The question is: what strain along [001] under uniaxial stress brings the uniaxial stress of MnCrO4 (P2_1/m) to −1.28 GPa, to within 0.20 GPa? The calculations use MACE-MPA-0 in MACE. Runs can be done at -1.6, -0.8, +0.8 and +1.6 %, and at no other setting.

At +1.6 %, the first run gives 2.51 GPa. The next run uses +0.8 % and gives 1.19 GPa. This choice follows from two facts: the value so far is too high, and more stretching needs more tensile stress. A straight line through the last two runs reaches the target at about −0.70 %. The nearest available setting is −0.8 %, and it gives −1.17 GPa. This result is within the tolerance, and the search ends after three runs.